## Setting the band gap of ZrHf2Se2S4 (P3m1) through the biaxial strain in the (0001) plane

You want to know what biaxial strain in the (0001) plane brings the band gap of ZrHf2Se2S4 (P3m1) to 0.55 eV, give or take 0.01 eV. I find out with r2SCAN+rVV10 in VASP 6.6.1. These values use structures that I first relax with PBE+D3(BJ). I can run the calculations at -1, -0.5, 0, +0.5 and +1 % and at no other settings.

Starting at 0 %, I get a value of 0.71 eV. The value is too high. With only one run I cannot tell the direction, so I try +0.5 % next and get 0.79 eV. A straight line through the last two runs reaches the target at about -1.00 %. The nearest setting available is -1 %, and it gives 0.55 eV. That result is close enough to 0.55 eV, and the search ends after three runs.